Goal: find the biaxial strain in the (100) plane at which TaPb2BiO6 (C2/m) has a mean nearest-neighbour distance of 2.1260 Å, within 0.0008 Å. We use PBEsol calculations in VASP 6.6.1. The data set covers -3, -2, -1 and 0 % and no other settings.

At 0 %, the first run gives 2.1296 Å.

The last value was too high. It is known that stretching a crystal usually moves its atoms apart. The next run therefore uses -2 %, and the result is 2.1204 Å.

Drawing a straight line through the last two results puts the target near -0.8 %. The closest setting we can use is -1 %. The result is 2.1255 Å.

This is close enough to 2.1260 Å. The search is complete.